## Locating the strain along [0001] under uniaxial stress at which HfTi3AlN3 (P-3m1) reached the desired volume per atom

The search concerned HfTi3AlN3 (P-3m1): at which strain along [0001] under uniaxial stress would its volume per atom be 12.094 Å³, within 0.005 Å³? It was carried out with CHGNet 0.3.0 in the chgnet package. Only the settings -1, -0.5, 0, +0.5 and +1 % were open to calculation.

The value obtained in the first run, at 0 %, was 12.070 Å³. The value obtained so far was too low. Since stretching a crystal usually gives it more volume, the next run used +1 %, which gave 12.112 Å³.

A straight line through the last two runs reached the target at about +0.57 %. The nearest available setting was +0.5 %, which gave 12.091 Å³. It fell within the tolerance, so the search stopped at this point.